The aim was to find the pressure at which the effective hole mass of HfO2 (Pca2_1) came to 2.04 mₑ, within 0.01 mₑ. The runs used r2SCAN in VASP 6.6.1. Only a fixed set of settings was available for the simulations: 0, 2.5, 5, 7.5 and 10 GPa.

The search began at 0 GPa, which gave 1.90 mₑ.

The first run had used the setting at one end of the range, and its value came out too low. That left only settings on one side, so the next run used 2.5 GPa, which gave 1.91 mₑ.

The result moved toward the target without reaching it, so the search continued to 5 GPa, which gave 1.94 mₑ.

Since the last step had not gone far enough, a run at 10 GPa followed. It gave 2.04 mₑ.

That settled it. The result lay within the tolerance, and four runs had been enough.